We want the band gap of ZnS (zinc blende) to be 1.447 eV, within 0.050 eV. The question is which share of Zn replaced by Cd gives this. Calculations with AM05 in SIESTA 5.4.2 answer it. Calculations are available only at 0, 25, 50, 75 and 100 %.

We start at 50 %. The result is 1.629 eV. The value is above the target. We do not yet know the direction. A second run at 25 % gives 1.951 eV. A straight line through the last two runs reaches the target at about 64 %. The nearest setting available is 75 %. It gives 1.462 eV. The result lies within the tolerance. We are done after three runs.